**Looking through crystals of space group P4mm for a target density of states near the Fermi level**

Finding which of the 8 crystals of space group P4mm has a density of states near the Fermi level of 0.802 states/eV per atom, within 0.020 states/eV per atom, meant calculating the candidates one after the other, which I did with PW91 in SIESTA 5.4.2. For each candidate, the mean nearest-neighbour distance is known from earlier calculations. Here they are:

| candidate | mean nearest-neighbour distance (Å) |
|---|---|
| ZnCrFeNi | 2.519 |
| HfWMo2N2 | 2.188 |
| CrFeNiCu | 2.472 |
| InAg2SbO5 | 2.184 |
| HfNb2WN2 | 2.218 |
| NaTiO3 | 1.977 |
| KTiO3 | 2.032 |
| HfV2WN2 | 2.119 |

Since earlier results for crystals of space group P4mm show that a larger mean nearest-neighbour distance mostly comes with a higher density of states near the Fermi level, I let this guide the choice. To begin with I took InAg2SbO5, which gave 0.588 states/eV per atom. Since the result was below the target, I moved to CrFeNiCu, with a larger mean nearest-neighbour distance of 2.472 Å, and got 1.091 states/eV per atom. Being too high, the result pointed to a crystal with a smaller mean nearest-neighbour distance. That was HfNb2WN2, at 2.218 Å, with a result of 0.789 states/eV per atom. This is therefore the crystal the search was meant to find, reached after three runs.